Adjusting the biaxial strain in its plane to reach a wanted effective hole mass in Ge5Sn3Se4S4 (single layer)

The task is to find the biaxial strain in its plane that brings the effective hole mass of Ge5Sn3Se4S4 (single layer) to 0.264 mₑ, within 0.009 mₑ. Each run is a calculation with GLLB-SC in GPAW 26.7.0. Before these calculations, all structures had been relaxed with PBEsol. The calculations are limited to the settings 0, +1, +2 and +3 %.

Start with a run at +3 %. This gives 0.347 mₑ. The first setting lies at the end of the range. Its value is too high. So the search continues on the one side that is left, with +2 %. This gives 0.288 mₑ. The last step went the right way, but not far enough. We continue to +1 %. This gives 0.242 mₑ. The settings +1 % and +2 % are neighbours. The target 0.264 mₑ lies between their results. Neither result is within the tolerance, however. The closer of the two is +1 %, with 0.242 mₑ. A straight line between the two results reaches the target at about +1.5 %.